At which pressure does Ag2S (Cmcm) attain a volume per atom of 14.11 Å³, within 0.20 Å³? PBEsol calculations in the unnamed code address this. We considered exclusively the values -2, -1, 0, 0.9, 2.1, 4.5, 9, 15, 22.5 and 30 GPa.

At 0 GPa, the initial calculation yields 19.39 Å³. Because pressure lowers the volume per atom, a result that is too high points to 9 GPa as the next setting. This run gives 16.02 Å³. From a straight line through the two latest results, the target lies near 14.10 GPa. We use 15 GPa, the closest setting, and obtain 15.27 Å³.

Linear estimation from the last two points suggests about 24.28 GPa, so 22.5 GPa is run next, yielding 14.58 Å³. Next comes 30 GPa, the setting closest to the linear estimate of about 27.61 GPa. It gives 14.04 Å³. Agreement with the target of 14.11 Å³ is within the tolerance, which concludes the search after five runs.